At what biaxial strain in the (001) plane does ZnFeSeS (Cm) arrive at a maximum atomic spin moment of 3.252 μB, give or take 0.004 μB? The search below answers this with vdW-DF-cx calculations in SIESTA. The geometry of each crystal came from an earlier relaxation with PBE, a method other than the one used for the values here. Runs are available at 0, +0.8, +1.6 and +2.4 % and at no other settings.

The search begins at 0 %, where the result is 3.170 μB. Since the opening run was already at an extreme setting and fell short, the search could only move in one direction from there. It turned next to +0.8 %, which yields 3.199 μB. On a linear estimate, the target lies at about +2.26 %. The nearest setting that can be used is +2.4 %, and it gives 3.252 μB. This is within the tolerance of the target value, so no further runs are needed.